Our goal is a maximum zone-centre phonon frequency without LO shift of 275 cm⁻¹, within 10 cm⁻¹, among 12 crystals of space group Pm. We run MACE-MPA-0 in MACE 0.3.16 on one candidate at a time. Here are the volumes per atom of the candidates, all from earlier calculations.

| candidate | volume per atom (Å³) |
|---|---|
| Ga3In4BN8 | 12.89 |
| MgCd5Se3S3 | 27.71 |
| Al2In4Sb2PN3 | 21.46 |
| Co3PdSi2Ge2 | 13.19 |
| VNi3Si4 | 12.52 |
| TiTaWN3 | 10.15 |
| Co2NiRuGe4 | 13.94 |
| PdPtIr2Si4 | 14.77 |
| In3BiAsP | 31.78 |
| PdPt3Si4 | 15.08 |
| Ti3NbB4 | 10.81 |
| TaNbSe5 | 28.25 |

For crystals of space group Pm, earlier results suggest that the volume per atom and the maximum zone-centre phonon frequency without LO shift move in opposite directions: a larger volume per atom mostly means a lower maximum zone-centre phonon frequency without LO shift. The choice of candidate follows this rule.

The first candidate is Al2In4Sb2PN3, and its maximum zone-centre phonon frequency without LO shift comes out as 615 cm⁻¹.

We are above the target. The next crystal, In3BiAsP, has a larger volume per atom (31.78 Å³) and gives 278 cm⁻¹.

That matches the target within the tolerance, and the search ends with this crystal.